Task: among 11 crystals of four elements, find one with a mean nearest-neighbour distance of 2.082 Å ± 0.020 Å. Each candidate is calculated separately with PBE in VASP. The mean atomic mass of each candidate, known beforehand, is listed below.

```
candidate    structure  mean atomic mass (u)
Al2Ga3InN6          Pm                 38.50
AlGaIn2P4          R3m                 56.28
Al2CuIrRu2      P4/mmm                 85.31
Ba4Ti3SnO12        R3m                 50.18
Mn2CoNiSb2         R3m                 78.50
Rb4PdPtF12        R-3m                 48.41
MgCd6Te6Se          Cm                110.24
Mn2ZnCd3O6          Cm                 50.71
Nb2MnCoSb2         R3m                 90.53
BaSrZr2O6        Fm-3m                 50.34
LaGa2BiO6        I-42m                 58.33
```

The mean atomic mass serves as a guide here, since earlier results for crystals of four elements show that a higher mean atomic mass mostly comes with a larger mean nearest-neighbour distance.

We start with Nb2MnCoSb2 and obtain 2.554 Å. Above the target. Next is Mn2ZnCd3O6, whose mean atomic mass is lower at 50.71 u, with a result of 2.069 Å. It meets the target 2.082 Å, and the search ends with this crystal.